The biaxial strain in the (010) plane at which Al8Cu3Ru (C222) has the wanted density

The question is which biaxial strain in the (010) plane gives Al8Cu3Ru (C222) a density of 4.577 g/cm³, to within 0.010 g/cm³. I answered it with MACE-MPA-0 calculations in MACE. Runs are only available at 0, +1.2, +2.4 and +3.6 %.

The first run, at +2.4 %, gives 4.508 g/cm³.

Since stretching a crystal usually lowers its density and the value so far is too low, +1.2 % is the next setting to try. It gives 4.574 g/cm³.

So the answer is +1.2 %, giving 4.574 g/cm³ for a target of 4.577 g/cm³, found in two runs.